Among 12 crystals of space group C2/m, we seek one with a mean nearest-neighbour distance of 2.506 Å ± 0.040 Å, computing candidates in turn with PBEsol using the unnamed code. For guidance, the mean atomic mass of each candidate is listed:

| candidate | mean atomic mass (u) |
|---|---|
| Ni8Pd3Pt | 82.0 |
| SnCS4 | 43.2 |
| Mg2ZnC3N6 | 19.5 |
| Ca3Zr2HfN6 | 47.1 |
| TiAl | 37.4 |
| LaY2Cu3O6 | 50.3 |
| Sc2Si2O7 | 23.5 |
| Mg5SeS4 | 32.9 |
| Zn2AlGa2InO8 | 38.6 |
| CoAu2Rh | 138.9 |
| CrWSi4 | 58.0 |
| Cs3LaLu2S6 | 90.0 |

Guided by earlier results, in which crystals of space group C2/m with a higher mean atomic mass mostly show a larger mean nearest-neighbour distance, the search proceeds accordingly.

1. The calculation begins with LaY2Cu3O6 and yields 1.927 Å.
2. To raise the result, the next candidate has a higher mean atomic mass: Cs3LaLu2S6 at 90.0 u, yielding 2.884 Å.
3. From a straight line through the last two points, the target lies at a mean atomic mass near 74.3 u. We calculate Ni8Pd3Pt (82.0 u) and obtain 2.532 Å.

This crystal meets the target of 2.506 Å, ending the search after three runs.